To establish the share of Cd replaced by Hg that gives CdS (wurtzite) a density of 4.823 g/cm³, within 0.100 g/cm³, a series of PET-OMAD-S calculations is run in UPET. Calculations are available only at 0, 25, 50, 75 and 100 %.

The first run, at 100 %, gives 7.630 g/cm³. A value that is too high at the very edge of the range leaves only one direction open. Accordingly, 75 % is tried next, with a result of 6.949 g/cm³. The result approached the target without reaching it, so the search continues in the same direction. At 50 % the value is 6.258 g/cm³. The target has not yet been reached, although the last step went the right way. The next calculation is carried out beyond the previous setting, at 0 %, giving 4.846 g/cm³. The value is thus close enough to the target of 4.823 g/cm³, and the search concludes.